# Finding the strain along [001] under uniaxial stress that gives Sb2Se3 (Pnma) a chosen minimum direct gap

At which strain along [001] under uniaxial stress does the minimum direct gap of Sb2Se3 (Pnma) come to 0.97 eV, within 0.01 eV? This is answered with r2SCAN+rVV10 in VASP. The crystal structures had been relaxed with PBE+D3(BJ) before these calculations. The available runs are limited to -4.5, -3, -1.5 and 0 %.

The search starts at 0 %. This gives 0.99 eV. Too high a result at the end of the range leaves only one direction open. The first run gave such a result. The next run therefore uses -1.5 %. It yields 0.96 eV. With this, the target is reached. Two runs were needed in total.